Among 11 crystals of space group Pm-3n, a crystal is sought whose density is 7.79 g/cm³, to within 0.50 g/cm³. For this purpose the density is calculated candidate by candidate with WC using GPAW 26.7.0. The candidates are listed below together with their mean atomic mass, which is already known.

| candidate | mean atomic mass (u) |
|---|---|
| Nb3Al | 76 |
| Al3Sn | 50 |
| Nb3Sb | 100 |
| Nb3Os | 117 |
| Ta3Al | 142 |
| OsRe3 | 187 |
| OsMo3 | 120 |
| V3Al | 45 |
| Ti3Au | 85 |
| AlW3 | 145 |
| Re3Si | 147 |

The selection makes use of the observation, from earlier results for crystals of space group Pm-3n, that a higher mean atomic mass is mostly accompanied by a higher density.

For the first candidate, OsRe3, the calculation gives 21.18 g/cm³.

A crystal with a lower mean atomic mass is needed because the last value is too high. The choice falls on Nb3Al (mean atomic mass 76 u), which gives 7.44 g/cm³.

Since this value lies within the tolerance, the crystal is identified as the one that was sought, two runs having been made in all.